# MnSe (R-3m): matching a target band gap by varying the biaxial strain in the (0001) plane

We searched for the biaxial strain in the (0001) plane that gave MnSe (R-3m) a band gap of 0.651 eV, within 0.020 eV. The calculations used vdW-DF in SIESTA 5.4.2. The crystal structures had been relaxed with PBE before these calculations. The answer had to come from runs at -2, -1, 0, +1 and +2 %. Those were the only settings allowed.

The first run was at 0 %. It gave 0.753 eV. That was too high. One run did not show which way to go, so we tried +2 %. It gave 0.915 eV. A straight line through the last two runs reached the target at about -1.3 %. The nearest available setting was -1 %. It gave 0.660 eV. The target of 0.651 eV was met at -1 %, with 0.660 eV. That took three runs.